## Adjustment of biaxial strain in the (0001) plane to meet an in-plane stress specification for GaInSbAs (R3m)

To find the biaxial strain in the (0001) plane that brings the in-plane stress of GaInSbAs (R3m) to −2.22 GPa (within 0.20 GPa), a series of LDA calculations was run in VASP. Only the following settings can be checked: -2, -1, +1 and +2 %.

The first run, at +2 %, gives 1.91 GPa.

At this stage the value is too high. Given that more stretching needs more tensile stress, −1 % is the setting to try. It returns −1.05 GPa.

The next setting comes from a straight line through the last two runs, which hits the target at roughly −2.2 %. Nearest available is −2 %, with −2.14 GPa.

That is within tolerance of the target, so the search stops here.